**A crystal with a chosen electron affinity among films that contain silver**

Which of 8 films that contain silver has an electron affinity of 3.832 eV, within 0.040 eV? The electron affinity is calculated for one candidate at a time with PBEsol in VASP. Known from earlier work, the mean nearest-neighbour distance of each candidate is shown below.

```json
[
  {"candidate": "AgI(110)", "crystal structure": "rock salt", "film": "10.6 Å", "mean nearest-neighbour distance (Å)": 2.901},
  {"candidate": "Ag2GeS3(100)", "crystal structure": "Cmc2_1", "film": "5.8 Å", "mean nearest-neighbour distance (Å)": 2.286},
  {"candidate": "InAgS2(11-20)", "crystal structure": "P3m1", "film": "8.2 Å", "mean nearest-neighbour distance (Å)": 2.432},
  {"candidate": "AlAgSe2(110)", "crystal structure": "I-42d", "film": "8.4 Å", "mean nearest-neighbour distance (Å)": 2.413},
  {"candidate": "Ba2AgSb(110)", "crystal structure": "Heusler", "film": "8.7 Å", "mean nearest-neighbour distance (Å)": 3.483},
  {"candidate": "AgInTe2(110)", "crystal structure": "I-42d", "film": "4.5 Å", "mean nearest-neighbour distance (Å)": 2.705},
  {"candidate": "InAgSe2(11-20)", "crystal structure": "P3m1", "film": "4.3 Å", "mean nearest-neighbour distance (Å)": 2.518},
  {"candidate": "GaAgO2(110)", "crystal structure": "I-42d", "film": "5.4 Å", "mean nearest-neighbour distance (Å)": 1.881}
]
```

Earlier results for films that contain silver show that those with a larger mean nearest-neighbour distance mostly have a smaller electron affinity. This guides the choice among the candidates. First comes Ag2GeS3(100), whose electron affinity is 4.189 eV. To lower the result, we choose InAgSe2(11-20), whose mean nearest-neighbour distance of 2.518 Å is larger. The calculation gives 3.935 eV. Based on a straight line through the last two values, the target lies at a mean nearest-neighbour distance of approximately 2.612 Å. The closest candidate not yet calculated is AgInTe2(110), at 2.705 Å, and its result is 3.853 eV. This crystal is therefore the one sought, and the search ends after three runs.